**Crystals that contain oxygen screened for volume per atom**

I used PBE in VASP 6.6.1 to find which of 12 crystals that contain oxygen reaches a volume per atom of 10.86 Å³. The tolerance was 0.20 Å³, and each run covered one candidate.

The mean atomic mass is already known for each candidate. Here it is:

\begin{tabular}{lrr}
\hline
candidate & structure & mean atomic mass (u) \\
\hline
LuTiAl2O6 & P4/mmm & 37 \\
Mg3HgO4 & Cmmm & 42 \\
MgZnCu2O4 & Pmmm & 35 \\
YCd4SbO4 & P4/mmm & 72 \\
NiCu2O3 & P4\_2/mmc & 39 \\
TiVO4 & Pc & 27 \\
Zn6SiGeO2 & Imm2 & 52 \\
Zn3Sn2O5 & R3m & 51 \\
Na3SbO3 & I-43m & 34 \\
GaCuO2 & P6\_3/mmc & 41 \\
Ba2SrTi3O9 & P4/mmm & 43 \\
SiPb3O8 & Cmmm & 65 \\
\hline
\end{tabular}

For crystals that contain oxygen, earlier results link the two properties. Those with a higher mean atomic mass mostly have a larger volume per atom. I picked candidates on that basis.

I started with YCd4SbO4, which gives 18.55 Å³.

The result is above the target. I moved to a crystal with a lower mean atomic mass, LuTiAl2O6 with 37 u. It comes out at 9.75 Å³.

A straight line through the last two points suggests a mean atomic mass of about 41 u. So I took GaCuO2, at 41 u, the closest remaining match. That gives 11.44 Å³.

From the last two runs, a linear estimate gives a mean atomic mass of roughly 40 u. NiCu2O3 has 39 u, the nearest of those left. The result is 10.84 Å³.

This is the one. The search among the crystals stops here.